Screening of films with (100) faces for a given ionisation energy

From a set of 12 films with (100) faces, a crystal with an ionisation energy of 4.3 eV, within 0.2 eV, is to be found. For this, PBE calculations in GPAW are carried out on one candidate after another. The following table gives, for each candidate, the band gap taken from earlier calculations.

| candidate | crystal structure | film | band gap (eV) |
|---|---|---|---|
| PbSbBrO2(100) | I4mm | 3.9 Å | 2.581 |
| GeSnO4(100) | P-42_1m | 4.7 Å | 2.470 |
| SiGe(100) | Pmma | 9.9 Å, H-capped | 1.116 |
| Cs3Na6B3Se2O7(100) | – | 9 Å, Se at the surface | 1.632 |
| YTaO4(100) | I-4m2 | 6.0 Å | 1.722 |
| TiWO5(100) | Pmn2_1 | 7.6 Å | 2.208 |
| GaIn2As2P(100) | Imm2 | 8.4 Å | 1.080 |
| LiBeP(100) | P4/nmm | 7.2 Å | 1.581 |
| CO2(100) | P4_12_12 | 6.1 Å | 5.009 |
| Ga3Sb2As(100) | Imm2 | 8.6 Å | 0.726 |
| KAlF4(100) | I-4m2 | 11.0 Å | 6.157 |
| GeTe(100) | Pnma | 12.0 Å | 0.712 |

The choice of the next candidate is guided by earlier results for films with (100) faces, in which a larger band gap is mostly accompanied by a higher ionisation energy. The first calculation concerns CO2(100). Its ionisation energy comes out at 9.4 eV. As the value is too high, a candidate with a smaller band gap is selected, namely GeTe(100), with 0.712 eV. Its result is 4.3 eV. This lies within the tolerance, and the crystal is accordingly the one being looked for.